Finding the biaxial strain in the (0001) plane that gives Ga6AsP5 (P3m1) the wanted minimum direct gap

For Ga6AsP5 (P3m1), the biaxial strain in the (0001) plane is varied until the minimum direct gap is 0.800 eV within 0.020 eV. Each run is a PBE calculation in VASP 6.6.1. Runs are possible only at -1, 0, +1 and +2 %.

First run at +2 % gives 0.667 eV. First run at an end of the range: too low. Remaining settings all lie on one side, and +1 % is next, with 0.799 eV. This is within the tolerance, so the search ends.